Search over biaxial strain in the (001) plane for the volume per atom of WMo3 (P2/m)

Goal: find the biaxial strain in the (001) plane at which the volume per atom of WMo3 (P2/m) reaches 15.92 Å³, within 0.05 Å³. Calculations with EAM in LAMMPS 22 Jul 2025. We can compute at -3, -1.5, 0, +1.5 and +3 %, and at no setting in between.

The first calculation, at 0 %, returns 15.75 Å³. As stretching a crystal usually gives it more volume, a value that is too low calls for a step toward +3 %. That run gives 16.31 Å³. A straight line through the last two runs reaches the target near +0.9 %. Nearest available setting +1.5 % gives 16.02 Å³. Result of the search: no setting fits. The neighbours 0 % and +1.5 % bracket 15.92 Å³, but both lie outside the tolerance. Closest is +1.5 % with 16.02 Å³. A straight line through both results crosses 15.92 Å³ at roughly +0.9 %.